Goal: find among 11 crystals of space group I-4m2 a crystal whose maximum zone-centre phonon frequency without LO shift is 276.36 cm⁻¹, within 20.00 cm⁻¹. Each candidate was calculated separately with PET-OMat-S in UPET 0.3.1.

Values of bulk modulus for all candidates were available from earlier calculations:

| candidate | bulk modulus (GPa) |
|---|---|
| HfCoNiSi2 | 178.54 |
| In3SbP2 | 48.38 |
| HfPdRuSi2 | 180.55 |
| GaIn2Sb2As | 41.91 |
| CaMnFeP2 | 83.09 |
| Cd5Te2S3 | 44.29 |
| CoRuB2 | 267.91 |
| Ga2InAs2P | 59.55 |
| Si5Ge2C3 | 126.51 |
| LaCoCuGe2 | 97.57 |
| CeFeCoP2 | 111.43 |

Earlier results for crystals of space group I-4m2 showed that those with a higher bulk modulus mostly have a higher maximum zone-centre phonon frequency without LO shift. This guided the choice of candidates.

For Ga2InAs2P, the first candidate, the result was 320.93 cm⁻¹. Since the result was too high, we chose GaIn2Sb2As, with a lower bulk modulus (41.91 GPa). Its result was 200.29 cm⁻¹. Joining the last two results by a straight line gave a bulk modulus of about 53.03 GPa. We took In3SbP2, the nearest remaining candidate at 48.38 GPa, and got 282.33 cm⁻¹. So this was the crystal in question, found after three runs.